### The elastic constant C33 of crystals of space group P3m1 that contain bromine: selecting a candidate with a desired value

Which of 11 crystals of space group P3m1 that contain bromine has an elastic constant C33 of 18.97 GPa, to within 1.00 GPa? To answer this, the elastic constant C33 is calculated with PBE+D3(BJ) in VASP for one candidate at a time.

Earlier calculations provide the formation energy for every candidate, as given in the following table.

| candidate | formation energy (eV/atom) |
|---|---|
| NaInBr4 | -1.0005 |
| Mg2IBr3 | -1.6263 |
| Pb2I3Br | -0.9794 |
| Zn2BrCl3 | -1.1297 |
| TiPBr | -0.8831 |
| PtAsBr | -0.3257 |
| Ca2I3Br | -2.0303 |
| Mg2BrCl3 | -1.9253 |
| Cd2BrCl3 | -1.1517 |
| Sr2I3Br | -2.0964 |
| ZrAsBr | -1.0047 |

In earlier results for crystals of space group P3m1 that contain bromine, the formation energy and the elastic constant C33 mostly rise together, those with a higher formation energy having a higher elastic constant C33. This serves as a guide to the choice.

1. Mg2BrCl3 is calculated first and gives 22.99 GPa.
2. Being too high, this value points to a crystal with a lower formation energy. Sr2I3Br, with -2.0964 eV/atom, is calculated next and gives 15.27 GPa.
3. A straight line through the last two results places the target at a formation energy of about -2.0144 eV/atom. Of the remaining candidates, Ca2I3Br comes closest, with -2.0303 eV/atom, and gives 18.85 GPa.

This crystal thus satisfies the criterion, and the search ends here.